For LaLuO3 (P2_1/m), the biaxial strain in the (001) plane was sought at which the minimum direct gap equalled 4.15 eV to within 0.01 eV. The runs used PBEsol in ABINIT. The workflow allowed runs at -1, 0, +1 and +2 % and at no other settings.

A first calculation was made at 0 %. The result was 3.96 eV. The result was too low. With only one point, the direction was unknown, so −1 % was tried next, and it gave 3.86 eV. A straight line through the last two runs reached the target at about +1.9 %. The nearest setting available was +2 %, which gave 4.15 eV. The result lay close enough to the target of 4.15 eV, so the search stopped here.